### Searching crystals of four elements for a target density

There are 16 crystals of four elements to choose from. We want one with a density of 2.9 g/cm³, give or take 0.1 g/cm³. We calculate one candidate at a time with rev-vdW-DF2 in Quantum ESPRESSO.

The mean atomic mass of each candidate is already known. It is listed below.

| candidate | structure | mean atomic mass (u) |
|---|---|---|
| MoSiH4N2 | Amm2 | 19.51 |
| RuWP2Br2 | P-6m2 | 84.44 |
| AlPd3Pb2Cl2 | Imm2 | 103.94 |
| CuGe2SnO5 | P3m1 | 45.28 |
| Ta2Si4Ge3C3 | P3m1 | 60.68 |
| Ti2Sn3Se5S5 | P3m1 | 67.13 |
| GeSnPb2S4 | Pm | 91.75 |
| Cu2WSe2S2 | P2 | 76.14 |
| ZrTi2Se3S3 | P3m1 | 57.78 |
| HfSi4Ge4C | R3m | 59.34 |
| SiSnAsP | R3m | 63.17 |
| CrWSe2S2 | P3m1 | 76.32 |
| Si3GePb2C4 | R3m | 61.93 |
| GeBi2Sb2Se7 | P-3m1 | 107.24 |
| Hf2TeSeS2 | Cm | 104.61 |
| GaB5Sb3N3 | P-6m2 | 44.26 |

I used a trend from earlier results for crystals of four elements. In these, a higher mean atomic mass mostly comes with a higher density. The search begins with CrWSe2S2. Its density is 6.9 g/cm³. This is too high. So we pick a crystal with a lower mean atomic mass: MoSiH4N2, with 19.51 u. It gives 3.0 g/cm³. This result is within the tolerance, so the search is over. This is the crystal we wanted.